I used RPBE in GPAW to find which of 9 films with (001) faces reaches an ionisation energy of 6.61 eV. The tolerance was 0.10 eV, and each run covered one candidate. The structures were not relaxed with the method used here. That step was done with PBE.

Each candidate's band gap is known from earlier calculations, as follows:

```
candidate,crystal structure,film,band gap (eV)
CdSb4(001),P2_1/c,4.5 Å,0.5
Hf3W2O10(001),–,"8 Å, W at the surface",0.4
ZrSiO4(001),I4_1/a,5.3 Å,3.9
HfTiO4(001),P2/c,10.2 Å,2.3
HfO2(001),–,"8 Å, Hf at the surface",3.1
SiGeN2O(001),P2_1,9.7 Å,2.6
PbF2(001),Pnma,3.9 Å,4.4
MgTi2O5(001),Cmcm,15.2 Å,2.0
Li2CO3(001),C2/c,11.5 Å,4.9
```

Earlier results for films with (001) faces show that those with a larger band gap mostly have a higher ionisation energy. I used that to choose among the candidates.

I started with Hf3W2O10(001), which gives 3.80 eV. This falls short. PbF2(001) has a larger band gap, 4.4 eV, so I tried it next. It gives 6.62 eV. So this is the crystal that meets 6.61 eV.